### Candidates for a given minimum direct gap from crystals of space group Cm

We look for a crystal among 12 crystals of space group Cm whose minimum direct gap is 1.087 eV, to within 0.090 eV. Each candidate is calculated in turn, using PBEsol in SIESTA. For each candidate, the volume per atom is already available from earlier calculations. These values are collected in the following table.

```
candidate	volume per atom (Å³)
AlInP2	23.03
Al4SbAs3	24.67
Al4GaAs5	23.31
ScAl3O6	9.67
Tl3Cu5O4	17.03
MgZn4CdO6	12.50
Si3Ge3Sn2	24.87
Ge4Sn4Te7Se	28.80
Zn6Te3SeS2	24.51
ScIn3O6	12.95
Ga3AlN4	11.27
Ga4SbAs2P3	23.22
```

Earlier results indicate a rule for crystals of space group Cm. Those with a larger volume per atom mostly show a smaller minimum direct gap. The search relies on this rule.

1. The first candidate is AlInP2. Its minimum direct gap comes out as 1.639 eV.
2. This is too high. A crystal with a larger volume per atom is next: Al4SbAs3, with 24.67 Å³. It gives 1.129 eV.

This matches the target of 1.087 eV within the tolerance. It is the crystal that was sought.